**Selection of a crystal with a prescribed c-axis lattice thermal conductivity at 300 K from crystals of two elements**

Out of 11 crystals of two elements, the search looks for one with a c-axis lattice thermal conductivity at 300 K of 126.8 W/(m K) ± 10.0 W/(m K). Each candidate is calculated in turn with PET-MAD-S 1.6 in UPET 0.3.1.

For every candidate, the mean atomic mass is available in advance, as shown here.

```
candidate  structure  mean atomic mass (u)
GeO2          P3_121                 34.88
B6P             R-3m                 13.69
MgO             R-3m                 20.15
CdSe        wurtzite                 95.69
ZnSe        wurtzite                 72.18
SiC             P3m1                 20.05
ScN         P6_3/mmc                 29.48
Ge5Sn3           R3m                 89.91
AlN         wurtzite                 20.49
Si5Sn           P3m1                 43.19
SiSe2          I-42d                 62.01
```

Among crystals of two elements, a higher mean atomic mass has mostly gone with a lower c-axis lattice thermal conductivity at 300 K in earlier results, and the search uses this as a guide.

The first calculation, for Ge5Sn3, yields 5.9 W/(m K).

Too low, so the search moves to a lower mean atomic mass. ZnSe, with 72.18 u, gives 19.5 W/(m K).

Since the result is below target, GeO2 is chosen for its lower mean atomic mass of 34.88 u. It gives 10.2 W/(m K).

The result for GeO2 does not follow the rule of thumb and lies further from the target. The mean atomic mass alone is thus an incomplete guide. Since the result is below target, B6P is chosen for its lower mean atomic mass of 13.69 u. It gives 127.4 W/(m K).

As the result falls within the tolerance, this crystal is the one the search was for.